**Minimum direct gap of SiGe2SnO8 (P2/m) as a function of biaxial strain in the (001) plane**

The aim is to find the biaxial strain in the (001) plane at which the minimum direct gap of SiGe2SnO8 (P2/m) equals 3.45 eV to within 0.01 eV. Calculations were performed with HSE06@PBE in GPAW. All crystal structures were relaxed beforehand with PBEsol. The computed settings are restricted to -1, -0.5, 0, +0.5 and +1 %.

The initial calculation at 0 % yields 3.59 eV. The result lies above the target. A second run at -1 %, needed to establish the direction, gives 3.75 eV.

The last two results, connected by a straight line, meet the target at about +0.87 %. At +1 %, the closest available setting, the result is 3.45 eV. This meets the target within the tolerance, so the search terminates.